The question is at what strain along [11-20] under uniaxial stress the volume per atom of GaS (P6_3/mmc) equals 21.466 Å³, give or take 0.010 Å³. Each run is a SevenNet-0+D3(BJ) calculation in SevenNet. Only a fixed set of settings can be run here: 0, +1, +2 and +3 %.

Run one is at 0 % and yields 21.193 Å³. We are too low at the moment. Since stretching a crystal usually gives it more volume, +1 % is the sensible next step. It comes out at 21.286 Å³. A straight line through the last two runs reaches the target at about +2.9 %. The nearest available setting is +3 %, which gives 21.471 Å³. That matches 21.466 Å³ within the tolerance, so no more runs are needed.